Dependence of the mean nearest-neighbour distance of ZnSe (P6_222) on share of Zn replaced by Cd, with a search for a set value

At which share of Zn replaced by Cd the mean nearest-neighbour distance of ZnSe (P6_222) reaches 2.52 Å, within 0.01 Å, is determined below by a series of r2SCAN calculations in the unnamed code. The available runs are restricted to the settings 0, 33.3, 66.7, 83.3 and 100 %.

Starting at 100 %, the calculation returns 2.68 Å. Because the initial run was made at the extreme setting and its value was too high, the search could continue in one direction only. At 66.7 % the value is 2.59 Å. A linear estimate from the last two runs places the target near 41 %. The closest setting available, 33.3 %, yields 2.52 Å. This lies within the tolerance, and the search is complete after three runs.